**The biaxial strain in the (110) plane at which Ba2RuO4 (I4/mmm) reaches a given maximum atomic spin moment**

The question here is what biaxial strain in the (110) plane brings the maximum atomic spin moment of Ba2RuO4 (I4/mmm) to 0.986 μB, within 0.010 μB. Runs with PBE in VASP 6.6.1 are used to find it. The data set contains runs for -1.5, 0, +1.5 and +3 %, and for no other settings.

The first setting tried is 0 %, and the result is 1.081 μB. This is too high. With one run it is not yet clear which way to go, so a second run is made at +1.5 %. It gives 1.150 μB. Drawing a straight line through the last two results puts the target near -2.1 %. The closest setting that can be used is -1.5 %, and it gives 0.991 μB. This meets the target of 0.986 μB within the tolerance. The search took three runs in total.